The task: find the pressure at which NbInO4 (P-4m2) has a lattice parameter c of 5.451 Å, to within 0.005 Å. We compute with PBEsol in GPAW 26.7.0. Only 0, 2, 4 and 6 GPa are available as settings for the runs.

The first run, at 6 GPa, gives 5.354 Å. The current result is too low. We use the fact that pressure usually shortens the lattice parameters and choose 4 GPa as the next setting. This run gives 5.383 Å. Through the last two results, a straight line hits the target near -0.7 GPa. At 0 GPa, the nearest setting we can use, we get 5.450 Å. The result meets the target 5.451 Å within the tolerance, and we stop here after three runs.